Finding the strain along [001] under uniaxial stress that gives NiB (Cmcm) a chosen mean nearest-neighbour distance

At which strain along [001] under uniaxial stress does the mean nearest-neighbour distance of NiB (Cmcm) come to 1.9313 Å, within 0.0008 Å? This is answered with calculations using PBEsol in the unnamed code. The choice is limited to -1.5, -0.75, 0, +0.75 and +1.5 %, because runs were possible only at these settings.

The first run, at 0 %, gives 1.9349 Å.

Up to this point the value was too high. It is known that stretching a crystal usually moves its atoms apart, so the search moved to -0.75 % and obtained 1.9311 Å.

The result lies close enough to 1.9313 Å to count as a match, and the search stopped here.

An interpolation between the runs gives about -0.711 % as the setting for exactly 1.9313 Å.